Which of the crystals that contain calcium has the refractive index I am after

Using r2SCAN in the unnamed code, I compute the refractive index of one candidate after another among 12 crystals that contain calcium until one is at 1.891 to within 0.040.

From earlier calculations I already have the band gap of each candidate:

| candidate | band gap (eV) |
|---|---|
| CaSe (rock salt) | 2.518 |
| CaMgSi2P4 (I-4) | 1.634 |
| CaO (rock salt) | 4.198 |
| Ba3CaNb2O9 (P-3m1) | 3.319 |
| CaSnF6 (Fm-3m) | 6.669 |
| SrCaTi2O6 (R3) | 4.071 |
| Ca4ClF7 (Pm) | 6.635 |
| CaTiO3 (R-3) | 4.148 |
| CaMgSe2 (C2/m) | 2.682 |
| CaF2 (fluorite) | 8.032 |
| Ca2MgN2 (Cc) | 1.377 |
| Ca3MgC8 (Immm) | 2.228 |

For crystals that contain calcium, earlier results suggest that when the band gap is larger, the refractive index is mostly lower. That guides my next pick.

First run: CaTiO3, with a refractive index of 2.087.

That is too high, so next is a crystal with a larger band gap: Ca4ClF7, at 6.635 eV. It gives 1.515.

The result is below the target, so I picked CaO, with a smaller band gap of 4.198 eV. Result: 1.877.

Good enough: this crystal meets the target, and it took three runs.